**Effect of biaxial strain in the (0001) plane on the in-plane stress of ScAlInN3 (P3m1)**

Calculations with PBEsol in ABINIT locate the biaxial strain in the (0001) plane that brings the in-plane stress of ScAlInN3 (P3m1) to 2.23 GPa, within 0.50 GPa. Results are available solely for -1, -0.5, +0.5 and +1 %.

Run one, at +1 %, gives 4.75 GPa. The value so far is too high. Since more stretching needs more tensile stress, the next run uses +0.5 %, which gives 2.42 GPa. As this lies within the tolerance, no further runs are needed. The search took two runs.